Target: a formation energy of -0.4060 eV/atom for Al4SbAs3 (Pmm2), within 0.0040 eV/atom. I vary the share of As replaced by P and calculate with PBE, using VASP 6.6.1. Runs are possible at 0, 33.3, 66.7 and 100 % only.

I begin with 0 % and get -0.3857 eV/atom. Since the first run sat at an extreme setting and gave too high a value, only one direction is left to search. The next run used 66.7 %. It gave -0.4313 eV/atom.

A linear estimate gives about 30 %. I take 33.3 %, the nearest setting, and get -0.4081 eV/atom. That meets the target of -0.4060 eV/atom, and I end the search.